This search looks for the biaxial strain in the (001) plane that brings the density of Ga3Sb2As (Imm2) to 5.359 g/cm³, with a tolerance of 0.006 g/cm³, using PBEsol calculations run in GPAW. We were able to run the calculations at 0, +0.8, +1.6 and +2.4 %, and at no other settings.

We begin at 0 %, which yields 5.482 g/cm³.

With the value too high, the choice of the next setting follows from the fact that stretching a crystal usually lowers its density. Accordingly, +0.8 % is tried next, and it yields 5.439 g/cm³.

From a straight line through the latest two values, the target falls at roughly +2.29 %. Running the nearest setting, +2.4 %, gives 5.355 g/cm³.

The result is close enough to the target of 5.359 g/cm³, and the search stops after three runs.